At which share of Br replaced by I does MgFeBr3Cl (single layer) have a mean nearest-neighbour distance of 2.698 Å, within 0.006 Å? This is determined with r2SCAN calculations in VASP. Runs are possible only at 0, 66.7, 83.3 and 100 %.

Run 1 is at 0 %: 2.569 Å. The opening run at the end of the available range fell short of the target. With one side excluded, 66.7 % is tried next. It gives 2.654 Å. The last step went the right way but not far enough. The next run, at 83.3 %, gives 2.674 Å. The step moved toward the target but fell short, so 100 % is next: 2.698 Å. That meets the target within the tolerance. The search stops here after four runs.

The following table summarizes each run in the sequence in which it was carried out.

```
share replaced (%)  mean nearest-neighbour distance (Å)
0                                                 2.569
66.7                                              2.654
83.3                                              2.674
100                                               2.698
```